In this part I wanted to find out which of 12 crystals that contain aluminium has a band gap of 1.385 eV, within 0.050 eV. I calculated the band gap for one candidate at a time with LDA in SIESTA 5.4.2. I started from earlier calculations of the formation energy, which I collected for all candidates in this table:

| candidate | formation energy (eV/atom) |
|---|---|
| ZrAlInNi2 (Cmmm) | -0.3776 |
| AlIn4As3P2 (R3m) | -0.2586 |
| AlGaSbP (P3m1) | -0.2646 |
| GaAlAs2 (Cm) | -0.4038 |
| Y3Al2InN6 (P3m1) | -1.4818 |
| YScAl2N4 (P1) | -1.9343 |
| AlIn3N4 (Cm) | -0.6906 |
| AlIn2Sb3 (C222_1) | -0.1106 |
| Al5AsP4 (R3m) | -0.5857 |
| Al3Ge (P6_3/mmc) | 0.1000 |
| AlInP2 (Pmc2_1) | -0.3998 |
| Al3B5Sb8 (Imm2) | 0.6005 |

Among crystals that contain aluminium, a higher formation energy mostly goes with a smaller band gap, according to earlier results. This helped me decide which candidate to try.

I started with GaAlAs2, which gave 1.158 eV.

Because the result was too low, I looked for a lower formation energy and chose AlIn3N4 at -0.6906 eV/atom. I got 0.736 eV.

For AlIn3N4, the value went in the wrong direction, which shows that the formation energy alone does not decide the result. I kept on with the search. To bring the result up, I went to Y3Al2InN6, which has a lower formation energy (-1.4818 eV/atom). Its result was 1.415 eV.

This crystal is the one I was looking for, so the search ended there.